Which of 14 crystals of space group P-6m2 has a transverse speed of sound of 1.200 km/s, within 0.080 km/s? The transverse speed of sound is calculated with SevenNet-0 in SevenNet, one candidate at a time. Earlier calculations give the volume per atom for each candidate. The values are listed below.

\begin{tabular}{lr}
\hline
candidate & volume per atom (Å³) \\
\hline
Ir3Ru7 & 14.2 \\
Al2CuAg & 15.6 \\
TiNbAlC & 14.4 \\
Ti2V & 15.9 \\
Zr2V & 20.2 \\
CaNi4Si2Pb & 16.4 \\
TiV2CN2 & 9.5 \\
ZrHfN2 & 12.0 \\
ScAlIn2O6 & 12.3 \\
Mg4ZnNi3O8 & 11.5 \\
AlGaIn2O6 & 11.6 \\
NaCuHg & 21.4 \\
NiCuPt2 & 13.9 \\
Hf2V & 19.5 \\
\hline
\end{tabular}

We rely on a trend seen in crystals of space group P-6m2. There, the transverse speed of sound is mostly lower when the volume per atom is larger. The trend applies only to crystals of space group P-6m2.

The search begins with Al2CuAg. The result is 1.801 km/s. Too high. Next comes Hf2V, whose volume per atom is larger at 19.5 Å³. Its result is 1.332 km/s. By a linear estimate, the target corresponds to a volume per atom of about 20.6 Å³. Among those left, Zr2V (20.2 Å³) is closest. The calculation gives 1.773 km/s. Contrary to the rule of thumb, Zr2V moved the result away from the target. The volume per atom does not account for everything. More candidates follow. Since the result is too high, the next choice is NaCuHg, with a larger volume per atom of 21.4 Å³. The calculation gives 1.165 km/s. Its result lies within the tolerance of the target value, 1.200 km/s. This crystal is the one sought.